13 crystals of space group Cmmm are candidates. Goal: density 10.59 g/cm³ within 0.20 g/cm³. The density of each is computed in turn with LDA in VASP. The table lists the mean atomic mass of each candidate, known beforehand.

| candidate | mean atomic mass (u) |
|---|---|
| Re3MoO12 | 52.9 |
| SiCO4 | 17.3 |
| TaNbW2Se8 | 106.1 |
| SiTeO4 | 36.6 |
| TiMnO4 | 27.8 |
| RhIr3O8 | 67.3 |
| Ni2CuRu | 70.5 |
| SnTeO4 | 51.7 |
| Si3SnO8 | 27.6 |
| Sr2CaZr3O9 | 42.2 |
| GeTeO4 | 44.0 |
| Hf2VWO8 | 60.0 |
| MnFeNiPt | 91.1 |

Among crystals of space group Cmmm, a higher mean atomic mass mostly goes with a higher density, according to earlier results. The search uses this.

First candidate: TiMnO4. Its density is 4.86 g/cm³.

Below target. MnFeNiPt, whose mean atomic mass is higher at 91.1 u, gives 13.09 g/cm³.

By a linear estimate from the last two results, the target lies at about 71.9 u in mean atomic mass. Next is Ni2CuRu (70.5 u): 10.50 g/cm³.

This crystal matches the target of 10.59 g/cm³. The search ends after three runs.